For VMo4Si10 (I4/mmm), the pressure is sought at which the volume per atom equals 12.97 Å³ within a tolerance of 0.02 Å³. The calculations use PET-OMAD-S in UPET. At settings other than 0, 2.5, 5 and 7.5 GPa, no runs could be done.

Starting at 0 GPa, one obtains 13.13 Å³. The current result is too high, and pressure lowers the volume per atom. This fixes the side on which the next setting is chosen. At 2.5 GPa the calculation gives 12.96 Å³. This result is close enough to the target of 12.97 Å³, so the search stops here, after two runs in total.